Here the goal is an effective hole mass of 0.344 mₑ, to within 0.050 mₑ, among 11 crystals of space group R3m. I did the calculations one by one with PBEsol in the unnamed plane-wave code. From earlier calculations I already had the minimum direct gap of each candidate:

```
candidate	minimum direct gap (eV)
Al3In2As2P3	0.991
Al2GaIn2N5	0.696
Al2CS	1.683
ScZnAsSe	1.668
Zn5Te4Se	0.680
Al4GaP5	2.097
LaN3O6	2.281
HfGeN2	1.371
Mg2SeS	2.651
BaCaTi2O6	2.312
AlGa4P5	1.732
```

In earlier results for crystals of space group R3m, the ones with a larger minimum direct gap mostly had a larger effective hole mass, which is what I used here.

1. The first candidate is ScZnAsSe, and its effective hole mass comes out as 1.489 mₑ.
2. Since the value is too high, the next choice is Zn5Te4Se, whose minimum direct gap is smaller at 0.680 eV. The result is 0.189 mₑ.
3. A straight line through the last two results puts the target at a minimum direct gap of about 0.798 eV. Of the candidates left, Al2GaIn2N5 comes nearest with 0.696 eV, and it gives 0.358 mₑ.

So Al2GaIn2N5, at 0.358 mₑ, meets the target of 0.344 mₑ after three runs.